Aim: find which of 10 crystals of space group I4/mmm has a mean nearest-neighbour distance of 2.33 Å, within 0.03 Å. The mean nearest-neighbour distance is calculated with PBE in Quantum ESPRESSO, one candidate at a time.

The candidates, with their known mean atomic mass:

| candidate | mean atomic mass (u) |
|---|---|
| Y2InN3 | 55.8 |
| Hf2TaC3 | 95.7 |
| Hf2Cd | 156.5 |
| SnPb2S3 | 104.9 |
| Zr2Pb3O7 | 76.3 |
| Bi4As | 182.2 |
| Sr4Fe2NiPtO12 | 45.4 |
| CoNi4Si10 | 38.3 |
| IrRu4 | 119.3 |
| CaPd2As2 | 80.6 |

Earlier data on crystals of space group I4/mmm: mean atomic mass and mean nearest-neighbour distance mostly rise together. So a higher mean atomic mass points to a larger mean nearest-neighbour distance. This guides the selection. Bi4As is calculated first. The mean nearest-neighbour distance is 3.23 Å. This is too high. The next choice is CaPd2As2, whose mean atomic mass is lower, at 80.6 u. It gives 2.68 Å. Too high. So the next candidate has a lower mean atomic mass. This is CoNi4Si10, at 38.3 u. Result: 2.33 Å. The result is within the tolerance. This crystal is the answer. The search took three runs.